The question is which of 14 crystals of two elements reaches a density of 9.687 g/cm³, within 0.300 g/cm³. I compute the candidates one by one with MACE-MPA-0 in MACE. For all candidates, the mean atomic mass is known in advance:

```
candidate    structure  mean atomic mass (u)
MgO2              R-3m                    19
Al3Cu4          I4/mmm                    48
TiO2              C2/m                    27
Ru2Si             Pnma                    77
InGe             I-4m2                    94
AgMo            P4/nmm                   102
NbO2          fluorite                    42
SrCd              R-3m                   100
YIn3        Cu3Au type                   108
BeTe       zinc blende                    68
Hg3P2             Ia-3                   133
NiW3        Cu3Au type                   153
SrS2              Immm                    51
RuMo         CsCl type                    99
```

For crystals of two elements, a higher mean atomic mass has mostly gone with a higher density in earlier results, and this guided my choice. I start with NbO2, whose density comes out at 6.429 g/cm³. Too low, so next comes Ru2Si with a higher mean atomic mass of 77 u, giving 9.694 g/cm³. With this result, the search is complete. This is the crystal I was after.